# Screening crystals of space group Cm by density

Here the search runs over 12 crystals of space group Cm. The aim is a density of 4.000 g/cm³, within 0.100 g/cm³, and each candidate is calculated separately with PBE in VASP. For every candidate the mean atomic mass is already known, and the table below lists it.

| candidate | mean atomic mass (u) |
|---|---|
| LiMn2N2F2 | 26.12 |
| Mg4Te3Se | 69.87 |
| Si6GeSn2C3 | 42.88 |
| Hg3SeS2 | 124.14 |
| GaAlP2 | 39.66 |
| Ga6Sb5As | 91.84 |
| Al2AsP | 39.96 |
| Y2ScBN4 | 36.20 |
| Al2SbP | 51.67 |
| AlIn4As5 | 86.09 |
| Al6Sb5P | 66.81 |
| Al2GaAuSb4 | 100.96 |

The choice is guided by what earlier results show for crystals of space group Cm: a higher mean atomic mass usually comes with a higher density. For Ga6Sb5As, the first candidate, the calculation gives a density of 5.271 g/cm³. The result lies above the target. We therefore turn to a crystal with a lower mean atomic mass, namely Al6Sb5P (66.81 u), and obtain 3.901 g/cm³. This crystal is therefore the one we were looking for.